Using GPAW at the PBEsol+D3 level, I search for the biaxial strain in its plane that brings the electron affinity of NaBiCl4 (single layer) to 4.824 eV, with a tolerance of 0.008 eV. The settings available to me were 0, +1, +2 and +4 %, and I have no results in between.

At 0 %, the first calculation yields 4.672 eV. I began at an extreme of the setting range and obtained a value below the target. That left settings on one side only, and I continued with +1 %, which yielded 4.713 eV. From a linear estimate based on the last two runs, I expect the target near +3.7 %. I run the closest available setting, +4 %, and obtain 4.822 eV. This is close enough to 4.824 eV to meet the tolerance, and I stopped there.